# Screening films that contain sodium for a target electron affinity

We sought, among 8 films that contain sodium, a crystal with an electron affinity of 1.415 eV to within 0.080 eV. Candidates were calculated one after another with PBE0@PBE using GPAW. Prior to these calculations, the geometries were relaxed with r2SCAN. For each candidate, the band gap is already available from earlier calculations and is given in the table below.

```
candidate       crystal structure    film  band gap (eV)
NaInSe2(11-20)               R-3m   7.9 Å          3.315
NaNO2(010)                   Imm2   8.1 Å          4.538
NaSnP(11-20)               P6_3mc   5.9 Å          2.126
Na3BrCl2(110)              I4/mmm   5.7 Å          6.740
NaCl(001)               rock salt  14.0 Å          7.165
NaNbO3(11-20)                 R3c   5.5 Å          5.901
NaIO4(001)                 I4_1/a  11.7 Å          5.073
Na2PtH6(110)                Fm-3m  10.2 Å          5.401
```

For films that contain sodium, earlier results indicate that the electron affinity is mostly smaller where the band gap is larger. The search made use of this relation.

We began with NaInSe2(11-20), for which the electron affinity is 3.060 eV.

To lower the result, we selected a crystal with a larger band gap: Na2PtH6(110), at 5.401 eV. Its calculation yields 1.949 eV.

A straight line through the two most recent results meets the target at a band gap near 6.404 eV. The nearest remaining candidate, Na3BrCl2(110) with 6.740 eV, gives 1.266 eV.

Fitting a straight line to the last two points, the target corresponds to a band gap near 6.448 eV. NaNbO3(11-20), at 5.901 eV, is the nearest candidate left and yields 1.433 eV.

With the tolerance met, this crystal is identified as the one sought.